Target: a mean nearest-neighbour distance of 2.0304 Å (tolerance 0.0100 Å) among 11 crystals that contain nitrogen. I run BLYP in SIESTA on one candidate after another. Known mean atomic mass of each candidate:

| candidate | structure | mean atomic mass (u) |
|---|---|---|
| TaN | WC type | 97 |
| TaNb3C2N2 | Pmm2 | 64 |
| InN | zinc blende | 64 |
| ScInN2 | Cm | 47 |
| HfN | WC type | 96 |
| AlN | zinc blende | 20 |
| Sc4AlInN6 | C2/m | 34 |
| NbMo3C2N2 | Pm | 54 |
| ScGaN2 | P3m1 | 36 |
| Al2BN3 | P6_3mc | 18 |
| YAl2Ga4InN8 | Cm | 41 |

I go by a trend from earlier results for crystals that contain nitrogen: the ones with a higher mean atomic mass mostly also have a larger mean nearest-neighbour distance.

The first crystal I calculate is TaN, with a mean nearest-neighbour distance of 2.2598 Å.

Too high, so next a crystal with a lower mean atomic mass: TaNb3C2N2, at 64 u. It gives 2.2764 Å.

The result for TaNb3C2N2 moved away from the target, against the rule of thumb, so mean atomic mass is not all that counts. I carry on. Since the value is too high, I pick ScGaN2, whose mean atomic mass is lower at 36 u. Result: 2.0367 Å.

This is the crystal I was looking for, and the search ends after three runs.